The target was a density of 6.65 g/cm³, within 0.04 g/cm³, for BaV2PbSe6 (P-6m2), to be reached by choosing the pressure. The calculations were done with PET-OMat-S in UPET 0.3.1. The settings open to the runs were limited to 0, 2, 4 and 6 GPa.

The first run, at 6 GPa, gave 6.87 g/cm³.
The value so far was too high. Since pressure raises the density, the next run used 2 GPa, which gave 6.42 g/cm³.
A straight line through the last two runs reached the target at about 4.0 GPa. The nearest available setting was 4 GPa, which gave 6.66 g/cm³.
The result matched the target of 6.65 g/cm³ within the tolerance, and no further runs were made.